Calculations with SevenNet-l3i5 in SevenNet 0.13.0 search 14 crystals that contain iron for a shear modulus of 15.6 GPa, within 3.0 GPa, one candidate at a time.

Earlier calculations supply the volume per atom for all candidates, and the table below lists them.

| candidate | volume per atom (Å³) |
|---|---|
| FeNiPt (P3m1) | 12.6 |
| FeNi6Pt (P4/mmm) | 11.4 |
| FeNi2Pt (R-3m) | 12.5 |
| La2AlFeO6 (Fm-3m) | 11.6 |
| Fe4Ni3 (I4mm) | 11.4 |
| CdFeIrPb (P4mm) | 17.9 |
| V6FeAu (Pm-3) | 13.6 |
| Ba2SrCdFe2O6 (C2/m) | 16.2 |
| Fe4N (Pm-3m) | 10.1 |
| MnFeCo2P2 (Pmn2_1) | 11.0 |
| La4FeRu3Si4 (I-42m) | 21.2 |
| Fe6Co5Pd (Pmmm) | 11.8 |
| Fe2TeS3 (Pm) | 15.5 |
| Cd2FeAgTe4 (Cm) | 33.7 |

The choice follows a trend from earlier results for crystals that contain iron: those with a larger volume per atom mostly have a lower shear modulus.

The search starts with Fe6Co5Pd, whose shear modulus comes out at 56.1 GPa.

That is too high, so the next candidate has a larger volume per atom: CdFeIrPb, at 17.9 Å³. It gives 17.3 GPa.

This crystal fits the target of 15.6 GPa, and the search concludes after two runs in total.